# Reaching a chosen minimum direct gap in Tl2O (R-3m) by adjusting number of layers

Our aim is to tune the number of layers until the minimum direct gap of Tl2O (R-3m) equals 1.043 eV within 0.007 eV, with every step computed using r2SCAN+D3(BJ) in VASP 6.6.1. The calculations, however, can only be carried out at 1, 2, 3 and 4 layers, and at no other settings.

At 2 layers, the initial run gives a value of 1.141 eV. The result is too high, but a single run leaves the direction open. A second calculation at 4 layers gives 1.045 eV. That is within the tolerance around the target of 1.043 eV, which brings the search to an end.